The question addressed was which of 13 crystals of space group P1 attains a volume per atom of 12.311 Å³, within 0.600 Å³. The volume per atom was calculated successively for single candidates, using PBEsol with VASP 6.6.1. The mean atomic mass was available for every candidate in advance and is tabulated below.

```
candidate       mean atomic mass (u)
Si10Ge5Sn                       47.7
Na6Li2HfO6                      28.4
Al3GaPN3                        28.0
ZnCu2SnSe2S2                    66.7
GeSnTeS3                        69.2
Al3GaTeSeS2                     52.7
Li4H4SeSO10                     15.1
Mg3ZnCd2Se6                     69.7
Sn6TeSe3S4                      86.1
B3P2C6N                         15.0
Mg3Zn2Cd5Se4S6                  63.7
MgZnCd2Se4                      78.8
Ti3GeN4O2                       30.4
```

In earlier results for crystals of space group P1, candidates with a higher mean atomic mass mostly showed a larger volume per atom as well. The search is directed accordingly.

For B3P2C6N, calculated first, the result was 7.415 Å³. A result below the target was obtained, so Ti3GeN4O2 was selected, having a higher mean atomic mass of 30.4 u. The calculation gave 15.827 Å³. A linear estimate from the last two results indicated a mean atomic mass of about 24.0 u. The nearest remaining candidate, Al3GaPN3 (28.0 u), yielded 12.659 Å³. The target of 12.311 Å³ is thus met within the tolerance, and the search is concluded after three runs.